Locating a desired elastic constant C12 among crystals of two elements

I searched 11 crystals of two elements for an elastic constant C12 of 34 GPa within 5 GPa. The elastic constant C12 of each candidate was computed individually with r2SCAN+SOC in the unnamed code. The table below lists the volume per atom of each candidate, taken from earlier calculations.

```
candidate	structure	volume per atom (Å³)
CdSe	wurtzite	28.84
Al2Mo	P6/mmm	14.96
ZrIr3	Cu3Au type	15.47
InAs	rock salt	22.92
TcO3	ReO3 type	13.00
CdTe	wurtzite	35.29
NbN	rock salt	10.73
InSb	rock salt	28.27
CdS	wurtzite	25.38
NbZn2	cubic Laves	14.72
HfN	rock salt	11.57
```

In earlier results for crystals of two elements, those with a larger volume per atom mostly had a lower elastic constant C12. I relied on this when choosing the next candidate.

A first calculation for TcO3 gave 61 GPa.

This is too high, so I turned to a crystal with a larger volume per atom: ZrIr3, whose volume per atom is 15.47 Å³. It gave 214 GPa.

Contrary to the rule, ZrIr3 took the value further from the target, which shows that the volume per atom alone does not decide. With the result too high, a larger volume per atom was called for, and CdTe (35.29 Å³) came next, giving 33 GPa.

With this result inside the tolerance, this crystal is the one sought, found after three runs.